### Finding the strain along [001] under uniaxial stress that gives TiNiSi2 (P4/mmm) the wanted Fermi velocity

Using VASP 6.6.1 with PBEsol, I searched for the strain along [001] under uniaxial stress at which the Fermi velocity of TiNiSi2 (P4/mmm) comes to 4.264 ×10⁵ m/s, within 0.010 ×10⁵ m/s. The runs are limited to the following settings: 0, +0.8, +1.6 and +2.4 %.

First run at 0 %: 4.334 ×10⁵ m/s. The value from the first run is too high, and that run used the end setting of the range. So the only settings worth trying are on the opposite side. With +0.8 % the result is 4.263 ×10⁵ m/s. This one is inside the tolerance, and the search ends with two runs.